## Which of the crystals that contain titanium has the wanted minimum direct gap

This exercise looks for a minimum direct gap of 2.32 eV, within 0.04 eV, among 11 crystals that contain titanium. Candidates are run one after the other with BLYP in SIESTA.

For each candidate the mean nearest-neighbour distance is already known from previous calculations, as shown below.

| candidate | structure | mean nearest-neighbour distance (Å) |
|---|---|---|
| Ba2ZrTiO6 | P4/mmm | 2.228 |
| Hf3TiO8 | Amm2 | 2.015 |
| CaTiO3 | cubic perovskite | 2.122 |
| SrTiO3 | cubic perovskite | 2.154 |
| MgTi2O5 | Cmcm | 1.914 |
| ZrTiPb2O6 | R3m | 2.089 |
| BaTiO3 | cubic perovskite | 2.206 |
| HfTiPb2O6 | P4/mmm | 2.187 |
| TiSnPb2O6 | P4/mmm | 2.186 |
| PbTiO3 | Amm2 | 2.000 |
| TiO2 | P4_2/nmc | 1.905 |

Earlier results for crystals that contain titanium show that those with a larger mean nearest-neighbour distance mostly have a smaller minimum direct gap. This guides the choice of the next candidate.

We start with Hf3TiO8 and obtain a minimum direct gap of 2.81 eV.

The result exceeds the target. We pick a crystal with a larger mean nearest-neighbour distance, SrTiO3 at 2.154 Å, and obtain 2.18 eV.

A straight line through the last two results puts the target at a mean nearest-neighbour distance of about 2.123 Å. Of those left, CaTiO3 comes nearest (2.122 Å), and it gives 2.33 eV.

This crystal is the one that was looked for, and the search ends.